The goal: among 11 crystals of four elements, find a mean nearest-neighbour distance of 2.9222 Å. Within 0.0300 Å is fine. The mean nearest-neighbour distance comes from r2SCAN, run in VASP, candidate by candidate.

We don't have to calculate the mean atomic mass. It's already known for every candidate:

```
candidate	mean atomic mass (u)
SrHf2SnO6 (P4/mmm)	65.93
Al5InSb2As4 (Pm)	66.08
InAuPdSn (F-43m)	134.23
ZrSi3Ge2C2 (Amm2)	43.10
ZrTiWSi6 (P2)	54.60
Rb2LiLuCl6 (R-3m)	56.55
KLiBi2O6 (R3m)	56.00
Mg2ZnCdS4 (P4/mmm)	44.33
Ag4TeSeS4 (Cm)	76.63
Sr3CaIn2Pd4 (P1)	95.83
TaNb2VO10 (Cm)	41.26
```

In crystals of four elements, earlier results link the two. A higher mean atomic mass mostly means a larger mean nearest-neighbour distance. We let that steer the choice.

We start with Mg2ZnCdS4. Its mean nearest-neighbour distance comes out at 2.6246 Å.

That's below the target. We go for a higher mean atomic mass: Al5InSb2As4, with 66.08 u. Result: 2.5149 Å.

The result for Al5InSb2As4 moved away from the target. That goes against the rule of thumb. So the mean atomic mass isn't all that counts. We keep going. Since the result lies below the target, we turn to a crystal with a higher mean atomic mass, namely Ag4TeSeS4 at 76.63 u. It gives 2.6166 Å.

Below target. Next is Sr3CaIn2Pd4, whose mean atomic mass is higher, at 95.83 u. We get 2.9198 Å.

That is within the tolerance of the target. So we have found it, after four runs.